Control of volume per atom in Ba2CdWO6 (Fm-3m) by pressure

At which pressure does the volume per atom of Ba2CdWO6 (Fm-3m) come to 14.08 Å³, within 0.06 Å³? This question is addressed by SevenNet-l3i5 calculations performed with SevenNet 0.13.0. Runs are available exclusively at 0, 3, 6 and 12 GPa, and no intermediate settings were examined.

Starting at 0 GPa, we obtain 15.34 Å³.

The result to date is too high. It is established that pressure lowers the volume per atom, so the search continues with 6 GPa, for which a value of 14.65 Å³ is obtained.

A straight line through the last two runs reaches the target at approximately 11.0 GPa. The nearest available setting, 12 GPa, gives 14.11 Å³.

The result agrees with 14.08 Å³ to within the tolerance, so the search ends here, after three runs in total.